Among 14 crystals that contain magnesium, we look for one with a band gap of 2.538 eV within 0.200 eV, calculating the band gap with LDA in Quantum ESPRESSO 7.5 for one candidate at a time. We use crystal structures that were relaxed beforehand with r2SCAN.

Each candidate comes with a known mean atomic mass, collected in the table below.

| candidate | structure | mean atomic mass (u) |
|---|---|---|
| MgPb2SeS2 | I4/mmm | 96.97 |
| MgGaInO4 | R3m | 38.98 |
| MgCd2Te2S | Imm2 | 89.40 |
| MgSnAsP | R3m | 62.23 |
| MgAlGaO4 | Imma | 26.43 |
| MgZnGeSb2 | P-6m2 | 81.17 |
| MgGe2O5 | P-1 | 31.20 |
| MgCu2O3 | Pmmn | 33.23 |
| MgCdSe2 | P3m1 | 73.66 |
| MgAg2HgAs2S6 | P1 | 65.24 |
| Mg3Se2S | P3m1 | 43.82 |
| CaMg3Se4 | Cm | 53.61 |
| Mg4SiGeO8 | P3m1 | 23.28 |
| Sr2MgReO6 | I4/m | 48.17 |

Earlier results establish a rule that holds for crystals that contain magnesium: as the mean atomic mass rises, the band gap mostly falls. This rule steers the search. The first candidate is MgAg2HgAs2S6, and its band gap comes out as 1.348 eV. To bring the result up, we take a crystal with a lower mean atomic mass, namely Mg3Se2S at 43.82 u. Its result is 2.453 eV. With this value within the tolerance, the search has found its crystal after two runs.